Finding the pressure that gives SrF2 (fluorite) a chosen volume per atom

The question here is at which pressure the volume per atom of SrF2 (fluorite) reaches 16.42 Å³, within 0.08 Å³. I answered it with PBE calculations in the unnamed code. Runs are possible only at the following settings: -2, -1, 0, 0.3, 0.7, 1.5, 3, 5 and 10 GPa.

The search begins at 0 GPa. Here the result is 16.75 Å³. So far the result is too high. Since pressure lowers the volume per atom, the next setting should be 3 GPa. The run with 3 GPa gives 16.06 Å³. A linear estimate from the last two runs puts the target near 1.43 GPa. The closest setting I can use is 1.5 GPa. The result there is 16.38 Å³. The result matches 16.42 Å³ within the tolerance. So the search stops after three runs.